**Crystals that contain rubidium: selection by volume per atom**

The aim is to find which of 12 crystals that contain rubidium has a volume per atom of 45.457 Å³, within 0.800 Å³. The volume per atom is calculated with PBEsol in GPAW, one candidate at a time. The mean atomic mass of each candidate is already known and is listed in the table below.

| candidate | structure | mean atomic mass (u) |
|---|---|---|
| RbPbI2Br | P4/mmm | 125 |
| Rb2LiInCl6 | P4/mmm | 51 |
| Rb2Li2SeS | P2_1/m | 49 |
| Rb3Ge3I6Br2Cl | Cm | 95 |
| Rb2Pd3S4 | Fmmm | 69 |
| CsRbInAgCl6 | F-43m | 65 |
| Rb2PbCl6 | Fm-3m | 66 |
| RbK5Cl6 | C2/m | 41 |
| RbNaI2O8 | R-3m | 41 |
| Rb3CeF6 | Fm-3m | 51 |
| RbHO | P2_1/m | 34 |
| RbKPtI6 | F-43m | 120 |

In earlier results for crystals that contain rubidium, those with a higher mean atomic mass mostly had a larger volume per atom. The search relies on this trend when choosing candidates.

For the first candidate, RbHO, the calculated volume per atom is 16.433 Å³. The result lies below the target, so the search turns to RbPbI2Br, whose mean atomic mass of 125 u is higher. Its calculated value is 45.765 Å³. This is close enough to the target of 45.457 Å³, and the search among the crystals ends here.